## Determination of the biaxial strain in the (0001) plane at which CuPtSn2 (P-3m1) attains a target density

The aim was to find the biaxial strain in the (0001) plane at which the density of CuPtSn2 (P-3m1) reached 11.059 g/cm³ within 0.020 g/cm³. This was determined from LDA calculations in GPAW. The grid of settings comprised -1, 0, +1 and +2 % only.

The initial setting was +1 %, giving 10.940 g/cm³. Because stretching a crystal usually lowers its density, and the result up to that point was too low, -1 % was chosen next. It gave 11.195 g/cm³. A straight line through the last two runs reached the target at about +0.1 %. The nearest available setting was 0 %, which gave 11.068 g/cm³. The result met the target of 11.059 g/cm³ within the tolerance, so no further runs were made.